Screening films that contain silver for a chosen work function

The task: find, among 14 films that contain silver, a crystal whose work function is 5.6 eV within 0.1 eV. We run PBE in VASP, one candidate at a time. The table shows the mean nearest-neighbour distance of every candidate, taken from earlier calculations.

```
candidate           crystal structure                     film  mean nearest-neighbour distance (Å)
InAgO2(10-10)                    R-3m                    4.8 Å                                 2.07
Sr2Ag2PbAs(11-20)               P-6m2                    9.4 Å                                 2.87
ScAg(110)                           –  12 Å, Sc at the surface                                 2.91
Ni5Ag2(100)                      C2/m                    5.1 Å                                 2.46
AgIrRu2(110)                     Pmmm                    8.9 Å                                 2.62
Al2CuAg(11-20)                    R3m                    4.3 Å                                 2.54
Na2AgSn(10-10)               P6_3/mmc                   12.6 Å                                 2.97
Na3Y3InCd2Ag3(110)                  –   8 Å, Cd at the surface                                 3.09
In2Ag3(11-20)                       –   7 Å, In at the surface                                 2.93
Ni3Ag2Sn2(001)                   C2/m                   15.2 Å                                 2.57
NiCuAgSn(110)                   F-43m                    8.9 Å                                 2.63
Ag3Au(0001)                  P6_3/mmc                    9.6 Å                                 2.92
In3NiAg(11-20)                   P3m1                    7.0 Å                                 2.72
AlCoAg(11-20)                    P3m1                    5.6 Å                                 2.45
```

In earlier results for films that contain silver, the work function was mostly smaller where the mean nearest-neighbour distance was larger. This tells us which candidate to try next.

1. First up is NiCuAgSn(110), which gives 4.3 eV.
2. That is too low, so the next pick has a smaller mean nearest-neighbour distance: InAgO2(10-10), at 2.07 Å. It gives 5.5 eV.

That is close enough to 5.6 eV. This crystal is the answer, and the search took two runs.